# Finding the pressure that gives TlBiS2 (R-3m) a chosen melting point

The melting point of TlBiS2 (R-3m) is to be brought to 1203.99 K, within 9.00 K, by a suitable choice of pressure. The calculations use r2SCAN in VASP 6.6.1. Melting was simulated with a machine-learned potential, and the result corrected to r2SCAN. For this question the available settings are 0, 0.5, 1, 1.5 and 2 GPa. No other values can be computed.

The result of the first run, at 0 GPa, is 1019.00 K. The first run used a setting at one end of the available range, and its result was too low. Only settings on one side of it remain, so the next run uses 1 GPa, which gives 1129.45 K. Drawing a straight line through the two latest points puts the target at roughly 1.67 GPa. At 1.5 GPa, the nearest available setting, the result is 1165.44 K. Following a straight line through the last two runs, the target lies near 2.04 GPa. The next run uses 2 GPa, the nearest setting, and gives 1201.83 K. This is close enough to the target to fall within the tolerance, and the search finishes with four runs.